### Finding the biaxial strain in the (001) plane that gives Ni3PdSi2Ge2 (Pm) the wanted strain normal to the plane

This part concerns Ni3PdSi2Ge2 (Pm). Using PBE calculations in VASP 6.6.1, I search for the biaxial strain in the (001) plane at which its strain normal to the plane is -1.310 %, give or take 0.200 %. My runs are restricted to -2, -1, +1 and +2 %.

My first calculation was at +2 %. The result is -2.345 %. The value so far was too low. Since a crystal that is stretched in a plane usually gets thinner across it, I moved to -1 %, on the side this points to, and obtained 1.264 %. From a straight line through the two most recent points, the target should be near +1.1 %. Running at +1 %, the closest available setting, gives -1.203 %. Since this is within the tolerance, no further runs were needed.

I have collected every run mentioned above in the following table, in the order in which I made them.

| strain (%) | normal strain (%) |
|---|---|
| 2 | -2.345 |
| -1 | 1.264 |
| 1 | -1.203 |